Target: a minimum optical phonon frequency of 192.16 cm⁻¹ for NbP (I4_1md), within 0.60 cm⁻¹. The setting varied is biaxial strain in the (100) plane, and each run uses PET-MAD-S 1.6+D3(BJ) in UPET 0.3.1. Only the following settings can be calculated: -4.5, -3, -1.5 and 0 %.

A first run at −3 % yields 187.05 cm⁻¹.
As the value is too low and the direction is not yet known, the next run is at −1.5 %. It yields 183.28 cm⁻¹.
Drawing a straight line through the last two results gives about −5.0 %, so the next run is at −4.5 %, the nearest setting. It gives 192.17 cm⁻¹.
That is close enough to 192.16 cm⁻¹, and the search finishes here.